The aim is to find the share of Ta replaced by V that brings the entropy at 298 K of TaB2 (P6/mmm) to 14.2 J/(K·mol of atoms) with a tolerance of 0.3 J/(K·mol of atoms). Calculations are carried out at the PBEsol level in Quantum ESPRESSO 7.5. The settings considered here are limited to 0, 33.3, 66.7 and 100 %.

A first run is performed at 0 % and gives 15.8 J/(K·mol of atoms). The starting setting lay at the end of the available range and produced a value that was too high. Only settings on one side are thus admissible, and 66.7 %, tested next, gives 12.4 J/(K·mol of atoms). From a linear estimate through the last two points, the target should lie at roughly 31 %. At 33.3 %, the closest available setting, we obtain 14.3 J/(K·mol of atoms). This value meets the target within the tolerance, and no further calculations are required.